**Locating a prescribed electron affinity within a set of films with (100) faces**

Which of 11 films with (100) faces has an electron affinity of 3.47 eV, within 0.09 eV? Calculations with r2SCAN in VASP 6.6.1 are run for one candidate at a time.

The table below lists the band gap for each candidate. These values come from earlier calculations.

| candidate | crystal structure | film | band gap (eV) |
|---|---|---|---|
| BaClF(100) | P4/nmm | 6.5 Å | 5.34 |
| SnPb2Se3(100) | Immm | 8.5 Å | 1.17 |
| Pb2SeS(100) | P4/nmm | 6.4 Å | 0.86 |
| Sn3TeSe2(100) | Immm | 8.7 Å | 0.62 |
| GaInSb2(100) | Pmn2_1 | 8.9 Å | 0.88 |
| GaAlAs2(100) | Pmn2_1 | 6.1 Å | 0.62 |
| Zn2CdSeS2(100) | I-4m2 | 4.0 Å | 2.66 |
| YSc2InN4(100) | I4/mmm | 7.0 Å | 1.39 |
| SiO2(100) | I4_1/amd | 5.3 Å | 4.85 |
| Ga3As2P(100) | I-4m2 | 4.0 Å | 1.89 |
| InTlS2(100) | I4/mcm | 7.7 Å | 1.70 |

For films with (100) faces, the electron affinity has mostly decreased as the band gap increased in earlier results. The choice of the next candidate follows this pattern.

The calculation begins with BaClF(100) and yields 0.71 eV. This result is too low. A crystal with a smaller band gap is taken next. This is YSc2InN4(100), with a band gap of 1.39 eV, and it gives 2.39 eV. The target lies above this value. The next crystal should have a smaller band gap, and Sn3TeSe2(100), at 0.62 eV, is chosen. Its result is 3.86 eV. A straight line through the last two results puts the target at a band gap of about 0.82 eV. Of the remaining candidates, Pb2SeS(100) comes nearest, with 0.86 eV. It gives 3.83 eV. Since the result is too high, a candidate with a larger band gap is chosen. SnPb2Se3(100) has a band gap of 1.17 eV and gives 3.46 eV. With this result the sought crystal is found. The search is complete.